## Finding the pressure that gives ScRu (CsCl type) a set density

The task: find the pressure that gives ScRu (CsCl type) a density of 7.53 g/cm³, within 0.02 g/cm³. We calculate with PBE in CP2K. We restrict the search to the settings we can compute, which are 0, 2, 4, 6 and 8 GPa.

The search starts at 4 GPa, with a result of 7.50 g/cm³.
Here pressure raises the density. Our result is too low, so 8 GPa is the sensible next step. It yields 7.68 g/cm³.
Between 4 GPa and 8 GPa the value crosses the target. At 6 GPa, inside this range, we find 7.59 g/cm³.
We find no suitable setting. The target of 7.53 g/cm³ falls between the results for the neighbouring settings 4 GPa and 6 GPa. Both lie outside the tolerance. Of the two, 4 GPa comes closest with 7.50 g/cm³. Interpolating in a straight line, we estimate the target at about 4.7 GPa.